Using LAMMPS 22 Jul 2025 at the MEAM level, we search for the strain along [010] under uniaxial stress that brings the density of Ni3Pt (Pmmm) to 12.85 g/cm³ within 0.01 g/cm³. Runs are available at 0, +0.8, +1.6 and +2.4 % and at no intermediate values.

The first run, at 0 %, gives 12.89 g/cm³. Because stretching a crystal usually lowers its density, a result that is too high points to +1.6 % as the next setting. This run gives 12.82 g/cm³. Next comes +0.8 %, the setting closest to the linear estimate of about +0.91 %. It gives 12.85 g/cm³. Agreement with the target of 12.85 g/cm³ is within the tolerance, which concludes the search after three runs.